Sought: the pressure that brings the maximum zone-centre phonon frequency without LO shift of ZrO2 (P4_2/nmc) to 676 cm⁻¹, within 2 cm⁻¹. Each run uses PBEsol in GPAW 26.7.0. Runs are restricted to 0, 2.5, 5 and 7.5 GPa, and the search is confined to these settings.

The search begins at 0 GPa, with a result of 642 cm⁻¹. Since the first run already used an end setting and fell short, the remaining candidates all lie on one side of it. Of these, 2.5 GPa was tried next and gave 654 cm⁻¹. By a straight line through the last two runs, the target lies at about 7.1 GPa. Taking the nearest setting, 7.5 GPa, the result is 676 cm⁻¹. Since the result is within the tolerance, the search ends.

The table below lists every run described above, in the order in which they were made.

| pressure (GPa) | max. phonon at Γ, no LO shift (cm⁻¹) |
|---|---|
| 0 | 642 |
| 2.5 | 654 |
| 7.5 | 676 |